## Pressure required for a chosen minimum direct gap in ZnGeP2 (chalcopyrite)

Target: a minimum direct gap of 1.05 eV for ZnGeP2 (chalcopyrite), to within 0.03 eV, by varying the pressure. Calculations were done with r2SCAN in the unnamed code. The settings open to us are limited to -2, -1, 0, 0.9, 2.1, 4.5, 9, 15, 22.5 and 30 GPa.

At 0 GPa the result is 1.63 eV.

The value is above the target. With only one point the direction is unclear, so a second run at 2.1 GPa was made, giving 1.57 eV.

From the last two runs, a linear estimate gives roughly 20.30 GPa. The run at 22.5 GPa, the closest available, yields 1.17 eV.

A straight line through the last two runs reaches the target at about 28.62 GPa. The nearest available setting is 30 GPa, which gives 1.05 eV.

That falls within the tolerance, which ends the search after four runs.